Find the biaxial strain in the (111) plane at which ZnSe (zinc blende) has a longitudinal speed of sound of 4.459 km/s, within 0.010 km/s. The runs use PBEsol in Quantum ESPRESSO. The search is restricted to -2, -1, 0, +1 and +2 %, since no other settings can be run.

The first run, at 0 %, gives 4.404 km/s. Too low. A single run does not tell the direction, so we try −1 % as well and get 4.458 km/s. Close enough to 4.459 km/s, within the tolerance. Done.